Target: a minimum direct gap of 2.134 eV (within 0.020 eV) for V2Zn2O7 (C2/m). The pressure is varied and each setting is calculated with LDA in CP2K 2026.2. The crystal structures were relaxed beforehand with PBE. The answer is limited to the computed settings, which are 0, 3, 6 and 12 GPa.

A first calculation at 0 GPa yields 2.412 eV.

A value above the target at the end of the range leaves only one direction open. The run with 3 GPa comes next and gives 2.132 eV.

The result lies within the tolerance, and the search stops here.